Among 10 crystals that contain hafnium, we looked for a density of states near the Fermi level of 0.324 states/eV per atom to within 0.020 states/eV per atom, calculating one candidate at a time with revPBE in VASP.

Each candidate's volume per atom had been calculated earlier. These values are given below.

| candidate | volume per atom (Å³) |
|---|---|
| Hf3TiN4 (Pm-3m) | 11.39 |
| HfMoC (P3m1) | 14.35 |
| Hf2TaWN2 (P4mm) | 14.71 |
| YZrHf2 (Pmm2) | 25.08 |
| HfRuP (P-62m) | 15.21 |
| ZrHf3N4 (Pm-3m) | 11.92 |
| HfAlWC (P-6m2) | 14.95 |
| HfSi (Cmmm) | 17.94 |
| HfAgS2 (R3m) | 20.13 |
| HfAl2W3C2 (P3m1) | 14.18 |

For crystals that contain hafnium, earlier results indicated that the density of states near the Fermi level is mostly higher where the volume per atom is larger. The choice was guided by this.

We started with HfRuP, which gave 0.607 states/eV per atom.

This was too high, so a crystal with a smaller volume per atom came next: ZrHf3N4, whose volume per atom is 11.92 Å³. It gave 0.334 states/eV per atom.

That matched the target of 0.324 states/eV per atom, and no further crystals were checked.